# Matching the density of states near the Fermi level to a target across films that contain silicon

Task: among 13 films that contain silicon, find one with a density of states near the Fermi level of 0.42 states/eV per atom ± 0.02 states/eV per atom. Each candidate is calculated separately with r2SCAN in the unnamed plane-wave code. The mean nearest-neighbour distance of each candidate is known from earlier calculations:

```
candidate         crystal structure                     film  mean nearest-neighbour distance (Å)
Th3ScSi2Ge2(010)                  –  12 Å, Sc at the surface                                2.820
Zr3Hf4TiSi8(001)                  –  12 Å, Ti at the surface                                2.537
Ru2Si(100)                     Pnma                   10.5 Å                                2.440
MoSiC2(11-20)                P6_3mc                    4.7 Å                                1.861
NiPdSi2(100)                 Pmn2_1                    6.8 Å                                2.280
Si3C(11-20)                     R3m                    6.8 Å                                1.974
SrPt2Si(11-20)               P6_222                    7.2 Å                                2.486
VMo4Si2Ge(101)               I4/mcm                    8.6 Å                                2.520
MoSiGe(100)                    I4mm                   11.5 Å                                2.590
Pt2SiGe(100)                   Pmma                    7.5 Å                                2.447
SiSn2Pb(010)                 P2_1/m                    6.7 Å                                2.701
NiPtSi2(010)                 Pmc2_1                    5.7 Å                                2.298
Co2PdSi6(10-10)               P-3m1                   13.1 Å                                2.281
```

Among films that contain silicon, a larger mean nearest-neighbour distance has mostly gone with a higher density of states near the Fermi level in earlier results, and the search uses this.

First run: MoSiGe(100), giving 0.55 states/eV per atom. The result is above the target. We move to a smaller mean nearest-neighbour distance and take Ru2Si(100) (2.440 Å), which gives 0.78 states/eV per atom. The result for Ru2Si(100) moved away from the target, against the rule of thumb, so the mean nearest-neighbour distance is not all that matters. Since that is too high, Si3C(11-20), with a smaller mean nearest-neighbour distance of 1.974 Å, is next. Result: 0.20 states/eV per atom. The result is below the target. We move to a larger mean nearest-neighbour distance and take NiPdSi2(100) (2.280 Å), which gives 0.41 states/eV per atom. This is the crystal that was looked for. Total: four runs.